Biaxial strain in the (001) plane as a route to a target minimum direct gap in Zr3HfO8 (P-4m2)

At which biaxial strain in the (001) plane does the minimum direct gap of Zr3HfO8 (P-4m2) reach 3.91 eV, within 0.01 eV? Calculations with PBE in CP2K 2026.2 answer this. The crystal structures had been relaxed with PBEsol before these calculations. Runs could be performed at 0, +0.5, +1 and +1.5 % and at no other settings.

The first run, at 0 %, gives 4.13 eV. With the first run placed at the extreme end of the range and its result too high, the search could only move in one direction. +0.5 % was therefore tried next, giving 4.09 eV. The direction was right, the distance not. At +1 %, further along, the value is 4.02 eV. On a straight line through the two latest results, the target falls at about +1.79 %, and the run at +1.5 %, the nearest available setting, gives 3.91 eV. That result is within the tolerance, and no further runs were needed.